Among 13 crystals with the Heusler structure that contain molybdenum, we seek one whose density is 9.485 g/cm³, to within 0.200 g/cm³. Each candidate is calculated in turn with PET-OMat-S, using UPET 0.3.1.

We have at our disposal the mean atomic mass of each candidate, listed in the table below.

```json
[
  {"candidate": "TiCr2Mo", "mean atomic mass (u)": 62.0},
  {"candidate": "TiMn2Mo", "mean atomic mass (u)": 63.4},
  {"candidate": "TiCo2Mo", "mean atomic mass (u)": 65.4},
  {"candidate": "AlNi2Mo", "mean atomic mass (u)": 60.1},
  {"candidate": "NbNiMo2", "mean atomic mass (u)": 85.9},
  {"candidate": "TaWMo2", "mean atomic mass (u)": 139.2},
  {"candidate": "AlFe2Mo", "mean atomic mass (u)": 58.7},
  {"candidate": "V2WMo", "mean atomic mass (u)": 95.4},
  {"candidate": "NbRuMo2", "mean atomic mass (u)": 96.5},
  {"candidate": "Ta2CdMo", "mean atomic mass (u)": 142.6},
  {"candidate": "Ti2PtMo", "mean atomic mass (u)": 96.7},
  {"candidate": "Ti2CuMo", "mean atomic mass (u)": 63.8},
  {"candidate": "Mn2MoSi", "mean atomic mass (u)": 58.5}
]
```

The choice is guided by a tendency seen in earlier results for crystals with the Heusler structure that contain molybdenum: a higher mean atomic mass mostly goes with a higher density. For AlNi2Mo, the first candidate, the density is found to be 7.753 g/cm³. Since the value is too low, the next candidate should have a higher mean atomic mass. We choose V2WMo (95.4 u), which gives 10.872 g/cm³. The last two results suggest, on a straight line, a mean atomic mass of about 79.7 u. We therefore calculate NbNiMo2, whose mean atomic mass of 85.9 u is the closest remaining, and obtain 9.375 g/cm³. This crystal is therefore the one sought, and the search ends here.